The target is an in-plane stress of 1.75 GPa for Fe3Ni8Pt (Pmmm), to within 0.30 GPa. Runs with EAM in LAMMPS 22 Jul 2025 at different values of the biaxial strain in the (100) plane are used to locate it. The available settings for this search are -3, -1.5, +1.5 and +3 %, so the answer has to be taken from these alone.

The first run, at −3 %, gives −6.01 GPa. With the value too low, the choice of the next setting follows from the fact that more stretching needs more tensile stress. Accordingly, +1.5 % is tried next, and it yields 1.83 GPa. This is within the tolerance, and the search ends with two runs in total. For reference, interpolation between the runs gives about +1.45 % as the setting for exactly 1.75 GPa.